Finding the right strain along [0001] under uniaxial stress for the band gap of Ag3AsS3 (R3c)

In this part we want to find the strain along [0001] under uniaxial stress at which the band gap of Ag3AsS3 (R3c) reaches 0.77 eV, within 0.01 eV. To answer this we ran calculations with PBEsol in VASP 6.6.1. The runs were limited to -3, -1.5, 0, +1.5 and +3 %, so no other settings were available to us.

At 0 %, the result is 0.82 eV. Since this is too high and we do not yet know which way the value changes, we also ran +1.5 %, which gives 0.80 eV. A linear estimate based on the last two runs gives about +3.8 %. We ran +3 %, as close to that as possible, and obtained 0.77 eV. So the answer is +3 %, where the value is 0.77 eV. Getting there took three runs.